Which strain along [0001] under uniaxial stress gives Si5Ge3Sn2 (R3m) a mean nearest-neighbour distance of 2.435 Å, within 0.002 Å? This is found by calculation, with PBEsol in Quantum ESPRESSO 7.5. The available settings are -2.4, -1.2, 0, +1.2 and +2.4 %, and no others.

First run at -1.2 %: the result is 2.423 Å.

So far the result is too low. It is known that stretching a crystal usually moves its atoms apart. The search therefore moves to 0 %, which gives 2.434 Å.

This is close enough, and the search ends.